Among 13 crystals that contain niobium, one was sought with a Debye temperature of 469.84 K, within 10.00 K. The LDA calculations, run in VASP 6.6.1, took one candidate at a time.

Earlier calculations had already given the mean nearest-neighbour distance of each candidate, as listed below.

| candidate | structure | mean nearest-neighbour distance (Å) |
|---|---|---|
| NbB2 | P6/mmm | 1.99 |
| TiNbSi2 | Pmmm | 2.57 |
| NbZn3 | Cu3Au type | 2.72 |
| TaNbN2 | Pmm2 | 2.20 |
| NbO | Pm-3m | 2.10 |
| BaNbSO2 | P4/mmm | 2.30 |
| K2TaNbO6 | P4/mmm | 2.14 |
| TaNb2CN2 | Immm | 2.17 |
| SrNbSO2 | P4/mmm | 2.26 |
| TiNbRu2 | Heusler | 2.66 |
| NbMo2 | I4/mmm | 2.72 |
| K2TaNbSe6 | P4/mmm | 2.71 |
| TaNbAs2 | Imm2 | 2.59 |

Among crystals that contain niobium, a larger mean nearest-neighbour distance had mostly gone together with a lower Debye temperature in earlier results. The search made use of this. NbMo2 was calculated first. Its Debye temperature came to 433.89 K. The value was too low, pointing to a smaller mean nearest-neighbour distance. The next candidate, TiNbRu2 with 2.66 Å, gave 375.21 K. The result for TiNbRu2 moved away from the target, against the rule of thumb, so the mean nearest-neighbour distance was not all that counted. The search went on. With the result too low, the next pick was TiNbSi2, whose mean nearest-neighbour distance was smaller at 2.57 Å. It gave 466.67 K. With that result, the search had found its crystal after three runs.